Which of 15 crystals of three elements has a minimum direct gap of 1.055 eV, within 0.100 eV? To find out, the minimum direct gap is calculated with PBE+D3 in CP2K for one candidate at a time. Before these calculations, the structures were relaxed with a different method, PBEsol.

The known values of the mean atomic mass for all candidates are collected in the table below.

| candidate | structure | mean atomic mass (u) |
|---|---|---|
| AlB2N3 | P3m1 | 15 |
| Cd5SeS4 | R3m | 77 |
| Na2GeO3 | Cmc2_1 | 28 |
| Al2SiO5 | C2/c | 20 |
| ZnCdTe2 | I-42d | 108 |
| Ge2SiN4 | I-42d | 33 |
| KLiS2 | P3m1 | 28 |
| AlIn5P6 | Cm | 66 |
| CsPbBr3 | Pnma | 116 |
| Al5As4P | R3m | 47 |
| SnTeO4 | Cmmm | 52 |
| MgZn4Te5 | R3m | 92 |
| LaAgO2 | R-3m | 70 |
| AlGa4As5 | Imm2 | 68 |
| SiGeO4 | Cmmm | 27 |

We know from earlier results that, within crystals of three elements, a higher mean atomic mass usually comes with a smaller minimum direct gap, and we let this guide the choice.

The search opens with Ge2SiN4, which gives 2.572 eV. The result lies above the target, and we therefore turn to a crystal with a higher mean atomic mass: AlIn5P6, whose mean atomic mass is 66 u. It gives 0.990 eV. This crystal therefore meets the target of 1.055 eV within the tolerance, and the search ends after two runs.